## Finding the biaxial strain in the (010) plane that gives ZrHf2TiO8 (Cmmm) the in-plane stress I want

The question is at which biaxial strain in the (010) plane the in-plane stress of ZrHf2TiO8 (Cmmm) reaches -12.11 GPa, within 2.00 GPa, and PBEsol calculations in VASP 6.6.1 are used to find it. We can run the calculation at -2.4, -1.2, +1.2 and +2.4 % and at no other setting.

The first run, at +1.2 %, gives 6.43 GPa. Because more stretching needs more tensile stress, a result that is too high points toward -2.4 %. Running that setting gives -15.44 GPa.

The target is bracketed by the runs at -2.4 % and +1.2 %. Trying -1.2 %, which lies between the two, gives -7.26 GPa. Since -2.4 % and -1.2 % are neighbours and their results fall on either side of -12.11 GPa, there is no setting left between them to try. Neither is within the tolerance, so the best we can report is -2.4 % with -15.44 GPa, along with a linear estimate of about -1.9 % for where the target would be reached.